Screening of crystals that contain gallium for a target band gap

Using Quantum ESPRESSO 7.5 and AM05, the band gap of 11 crystals that contain gallium is calculated one candidate at a time until a value of 1.5 eV within 0.1 eV is found. The geometries used here were obtained from an earlier relaxation with PBEsol.

Values of mean atomic mass, already known, are tabulated for the candidates below.

| candidate | structure | mean atomic mass (u) |
|---|---|---|
| Ga3SbAsP | Cm | 72.8 |
| ZrGaCo2 | Heusler | 69.7 |
| GaAg2Au | P-6m2 | 120.6 |
| Ga2AsP | Pmn2_1 | 61.3 |
| Ga5As2P3 | R3m | 59.1 |
| GaAlN2 | R-3m | 31.2 |
| Al2GaInN4 | P4/mmm | 36.8 |
| GaN | wurtzite | 41.9 |
| Al2GaInN4 | P-42m | 36.8 |
| Ga3P2N | Cmc2_1 | 47.5 |
| GaInCdO4 | R3m | 51.6 |

Earlier results for crystals that contain gallium show that those with a higher mean atomic mass mostly have a smaller band gap. For crystals that contain gallium, this is used to guide the choice. The search starts with GaInCdO4, which gives 0.7 eV. A lower mean atomic mass is sought because the last value is too low. The candidate GaAlN2 (31.2 u) is taken and gives 2.0 eV. A higher mean atomic mass is sought because the last value is too high. The candidate Ga3P2N (47.5 u) is taken and gives 1.5 eV. The search is concluded after three runs. The candidate Ga3P2N gives 1.5 eV, which meets the target of 1.5 eV.